### The density of Ge9Sn (Imm2) as a function of biaxial strain in the (100) plane, and where it hits the target

The aim is to find the biaxial strain in the (100) plane at which Ge9Sn (Imm2) has a density of 5.345 g/cm³, to within 0.010 g/cm³. The runs use PBE in GPAW. We can only run the calculations at -3, -2, -1 and 0 %.

The first run, at -2 %, gives 5.265 g/cm³. The current value is too low. From physics, stretching a crystal usually lowers its density. That points us to -3 %, and the run gives 5.339 g/cm³. That is within the tolerance, and the search ends after two runs.